# Searching crystals of space group R3m for a crystal with the wanted effective electron mass

You want to know which of 9 crystals of space group R3m comes to an effective electron mass of 0.31 mₑ, give or take 0.01 mₑ. I work through them one at a time with LDA in CP2K 2026.2. Here is the minimum direct gap for each candidate, as known from earlier calculations.

```
candidate	minimum direct gap (eV)
AlBSbAs	1.412
B4AsP3	2.752
AsPTe2Se	0.423
InAlN2	0.981
Al4As3P	2.079
ScInN2	1.459
Zn3Cd2Te5	0.839
ScZnGaO4	2.411
MgAlGa3CdS8	1.474
```

Earlier results for crystals of space group R3m show that those with a larger minimum direct gap mostly have a larger effective electron mass, and I use that to guide the choice.

For AsPTe2Se, the first candidate, the effective electron mass comes out at 0.08 mₑ. The result falls short, so a crystal with a larger minimum direct gap comes next. For MgAlGa3CdS8 (1.474 eV) I get 0.51 mₑ. Going by a straight line through the last two results, the target lies near a minimum direct gap of 0.985 eV. The closest remaining candidate is InAlN2, at 0.981 eV, which gives 0.15 mₑ. The linear estimate from the last two results points to a minimum direct gap of about 1.200 eV. AlBSbAs is nearest among those left, with 1.412 eV, and comes out at 0.31 mₑ. That is within the tolerance, so this is the crystal the search was for.